Which share of V replaced by Cr brings V (bcc) to the wanted volume per atom?

Our target is a volume per atom of 11.91 Å³ for V (bcc), within 0.07 Å³. We vary the share of V replaced by Cr and calculate each setting with PBEsol in VASP. We restrict the search to 0, 25, 50 and 75 %, since the setup allows runs at these settings only.

At 75 %, the first calculation yields 11.48 Å³.

At the outermost setting the first run gives a value that is too low. The remaining candidates all lie on one side, and the next run, with 50 %, gives 11.91 Å³.

This falls within the tolerance, which completes the search in two runs.